For Cd4TeSeS2 (Pm), the pressure is sought at which the change in volume per atom comes to -2.76 % within 0.10 %. The runs use PBE+D3(BJ) in CP2K. Calculations are available only at the following settings: 0.5, 1, 1.5 and 2 GPa.

Starting at 2 GPa, the value comes out as -3.59 %. A value that is too low at an extreme setting leaves one direction open. The search moves to 1.5 GPa, which gives -2.75 %. The value falls inside the tolerance around the target, -2.76 %, and the search ends. By interpolation, the setting for exactly -2.76 % is about 1.506 GPa.